Calculations with PBEsol in Quantum ESPRESSO 7.5 were run for BaSrZrSnO6 (F-43m) to find the biaxial strain in the (001) plane giving a volume per atom of 13.77 Å³, within 0.04 Å³. The available settings were -1.2, 0, +1.2 and +2.4 %, and no runs were made at other values.

At 0 %, the first calculation gave 14.03 Å³.

The next setting followed from physics: stretching a crystal usually gives it more volume. As the value was too high, we ran -1.2 %, which gave 13.79 Å³.

This was within the tolerance, and the search ended there.